For Al2B2AsN3 (Pmm2), we searched for the pressure yielding a minimum direct gap of 0.695 eV within 0.050 eV, with each run calculated at the rVV10 level in VASP. Runs can be carried out only at 0, 2, 4, 6 and 8 GPa, with no intermediate settings.

The first run, at 0 GPa, gives 1.228 eV. With the first run placed at one end of the range of settings and its result too high, all remaining candidates lie on a single side. Among them, 2 GPa comes next, and it gives 0.923 eV. From a straight line through the last two points, the target should lie at roughly 3.5 GPa. The run at 4 GPa, the nearest setting available, yields 0.673 eV. The value is within the tolerance, which ends the search.